Here the aim is to find, among 11 crystals of space group R3m, one with a band gap of 0.36 eV, within 0.04 eV. The calculations use rSCAN in VASP 6.6.1 and cover one candidate at a time. The structures used here come from an earlier relaxation with PBE+D3(BJ).

The table below lists the mean atomic mass of each candidate. These values are already known.

```
candidate    mean atomic mass (u)
WS2                         82.65
BiSb3Te2Se4                114.53
SiGeN2                      32.18
BaSiN2                      48.36
MoS2                        53.36
ScSb3Te2Se4                 98.13
InSe                        96.90
WSeS                        98.29
SiPbN2                      65.82
Ti2BrN2Cl                   39.85
GaTlSeS                     96.28
```

Earlier results for crystals of space group R3m show that those with a higher mean atomic mass mostly have a smaller band gap. This guides the choice.

The first calculation is for WSeS. Its band gap is 0.94 eV. This is too high. So the next candidate should have a higher mean atomic mass. It is BiSb3Te2Se4, with a mean atomic mass of 114.53 u. It gives 0.34 eV. This is the crystal that was looked for. The search ends here.